**Finding the biaxial strain in the (001) plane that gives ZrCuHg2 (F-43m) a prescribed density**

For ZrCuHg2 (F-43m), the density depends on the biaxial strain in the (001) plane. The aim is to find the setting that gives 12.230 g/cm³ within a tolerance of 0.008 g/cm³, and r2SCAN calculations in VASP are used for this. Only a limited set of settings is available for the calculations, namely 0, +1, +2 and +3 %.

The first run, at 0 %, gives 12.319 g/cm³. The next setting is fixed by the observation that stretching a crystal usually lowers its density. As the present value is too high, the run is made at +1 %. It gives 12.292 g/cm³.

A straight line through the last two runs reaches the target at about +3.3 %. The nearest available setting is +3 %, which gives 12.154 g/cm³. If the last two points are joined by a straight line, the target is met at roughly +1.9 %. At +2 %, the nearest setting that can be used, the result is 12.232 g/cm³. Since this lies within the tolerance, no further run is needed.

A summary of all runs is given in the following table, arranged in the order in which they were made.

| strain (%) | density (g/cm³) |
|---|---|
| 0 | 12.319 |
| 1 | 12.292 |
| 3 | 12.154 |
| 2 | 12.232 |